Which of 8 crystals of three elements has a band gap of 0.64 eV, within 0.10 eV, is determined by calculating the band gap for one candidate at a time with PBE in GPAW. The crystal structures had been relaxed beforehand with PBEsol.

The table below lists the known mean atomic mass of each candidate.

\begin{tabular}{lrr}
\hline
candidate & structure & mean atomic mass (u) \\
\hline
Cd2TeSe & Pmc2\_1 & 107.8 \\
Cu8SO3 & P-42m & 49.0 \\
AgAu2Sn & P-6m2 & 155.1 \\
CdNiTe2 & R-3m & 106.6 \\
Ni2RhRu & P3m1 & 80.3 \\
MnCoP & P-62m & 48.3 \\
ScInF6 & R-3 & 34.2 \\
MgGeO3 & R32 & 29.0 \\
\hline
\end{tabular}

Earlier results for crystals of three elements show that those with a higher mean atomic mass mostly have a smaller band gap. For crystals of three elements, this is used to guide the choice.

Calculation of the first candidate, AgAu2Sn, yields 0.00 eV.

With the result too low, Cd2TeSe is calculated next, as its mean atomic mass of 107.8 u is lower. The value obtained is 0.61 eV.

The target of 0.64 eV is met, so this is the crystal that was looked for.